Which strain along [100] under uniaxial stress gives AlGaCu2Se4 (I-4) a mean nearest-neighbour distance of 2.4086 Å, allowing 0.0005 Å? The answer comes from calculations with PBEsol, run in GPAW. Runs can only be done at -1.5, 0, +1.5 and +3 %. Nothing in between is available.

We start at 0 % and obtain 2.4017 Å.
We know that stretching a crystal usually moves its atoms apart. With the value so far too low, the next setting to try is +1.5 %. It gives 2.4051 Å.
Joining the last two results by a straight line gives about +3.0 % for the target. At +3 %, the nearest setting, the result is 2.4088 Å.
This lies within the tolerance, and the search ends.